### Finding the biaxial strain in the (11-20) plane that gives Cd6Te2SeS3 (P3m1) the wanted volume per atom

To find out at which biaxial strain in the (11-20) plane the volume per atom of Cd6Te2SeS3 (P3m1) equals 28.11 Å³ within 0.03 Å³, a series of PBEsol runs was made in SIESTA. We only have calculations at 0, +1, +2 and +3 %, so those are the settings to choose from.

The first run, at 0 %, gives 27.92 Å³.

So far the result is too low. We know that stretching a crystal usually gives it more volume, so the search moves to +2 %. That run gives 28.36 Å³.

From the last two runs, a linear estimate gives roughly +0.9 %. The next run is at +1 %, the nearest available, and gives 28.12 Å³.

That result is within the tolerance, which ends the search.